Using PBEsol in VASP 6.6.1, we calculate the elastic constant C13 of 9 crystals that contain magnesium one after another until one reaches 49.01 GPa within 3.00 GPa.

The following table gives the formation energy of each candidate as obtained in earlier calculations.

| candidate | structure | formation energy (eV/atom) |
|---|---|---|
| Mg4SiSnO8 | P3m1 | −2.51 |
| SrMg2Bi2 | P-3m1 | −0.62 |
| Y3Mg2Al | P-3m1 | −0.22 |
| MgZnSe2 | I-42d | −0.93 |
| Mg2ZnCdS4 | P3m1 | −1.05 |
| MgZn3O4 | P4/mmm | −1.74 |
| MgZn2Te2Se | I-4m2 | −0.59 |
| Mg4Ta2S9 | P-3c1 | −1.15 |
| MgZnO2 | R3m | −2.09 |

We rely on earlier results for crystals that contain magnesium, in which a higher formation energy mostly accompanies a lower elastic constant C13, to select among the candidates.

1. A first calculation for Mg2ZnCdS4 gives 44.60 GPa.
2. To bring the value up, we select Mg4Ta2S9, whose formation energy of −1.15 eV/atom is lower, and obtain 48.28 GPa.

With this result, the search finds the crystal that matches the target of 49.01 GPa.